The question is at which biaxial strain in the (111) plane the mean nearest-neighbour distance of Cr4InAgSe8 (F-43m) reaches 2.492 Å, to within 0.001 Å. We answer it by calculation with PBEsol in the unnamed code. It is worth stating the constraint explicitly: the only settings available for runs are -2.25, -1.5, -0.75 and 0 %.

Starting at 0 %, we find 2.512 Å. The value so far is too high. Since stretching a crystal usually moves its atoms apart, the next setting should lie on the side this indicates, and so we take −0.75 %, which gives 2.505 Å. If we draw a straight line through the last two points, it meets the target near −2.14 %. We take −2.25 %, the closest setting we have, and obtain 2.492 Å. With this the target of 2.492 Å is reached within the tolerance, and the search ends after three runs.

It helps to have the runs side by side, so here they are in the order in which they were performed.

| strain (%) | mean nearest-neighbour distance (Å) |
|---|---|
| 0 | 2.512 |
| −0.75 | 2.505 |
| −2.25 | 2.492 |